To find at which biaxial strain in the (0001) plane the minimum optical phonon frequency of LiCuS (P6_3/mmc) comes to 42.5 cm⁻¹, within 1.0 cm⁻¹, we ran calculations with r2SCAN in the unnamed plane-wave code. Runs are possible at 0, +1, +2 and +3 % and at no other setting.

A first run at 0 % gives 52.0 cm⁻¹. The starting setting sat at the edge of what is available, and the value it produced is too high. That leaves only settings on one side. Running +1 % next gives 48.8 cm⁻¹.

Drawing a straight line through the last two results gives about +3.0 % for the target. The closest setting that can be run is +3 %. It gives 29.1 cm⁻¹. A straight line through the last two runs reaches the target at about +1.6 %. The nearest available setting is +2 %, which gives 41.9 cm⁻¹. That is within the accepted range of the target, so the search finishes here.